For 9 crystals that contain aluminium, the formation energy is not yet known. The crystal that reaches -0.58 eV/atom, within 0.05 eV/atom, is located by calculating the candidates successively with MACE-MPA-0 in MACE.

The table below gives, for each candidate, the volume per atom obtained in earlier calculations.

| candidate | volume per atom (Å³) |
|---|---|
| TiAlN2 (R-3m) | 9.1 |
| AlAuSeO (P4/nmm) | 16.9 |
| AlGa2InBi2As2 (Pm) | 29.9 |
| AlGaSe3 (R32) | 21.5 |
| Al4CuAu (Cccm) | 16.3 |
| Zr4Al2CO (P-31m) | 16.8 |
| Mn3AlIr4 (Im-3m) | 14.0 |
| Al2InCu3O6 (C2/m) | 11.5 |
| Ti2TaAl6 (C222) | 16.7 |

Earlier results for crystals that contain aluminium show that those with a larger volume per atom mostly have a higher formation energy. This guides the choice of candidates. Starting with TiAlN2, one obtains a formation energy of -1.41 eV/atom. Being too low, this result points to a crystal with a larger volume per atom. The choice falls on AlAuSeO (16.9 Å³), which yields -1.32 eV/atom. Since the value is too low, AlGaSe3 is calculated next, its volume per atom (21.5 Å³) being larger. The result is -0.57 eV/atom. Its value lies within the tolerance, and this crystal is accordingly the one that was sought. The search required three runs.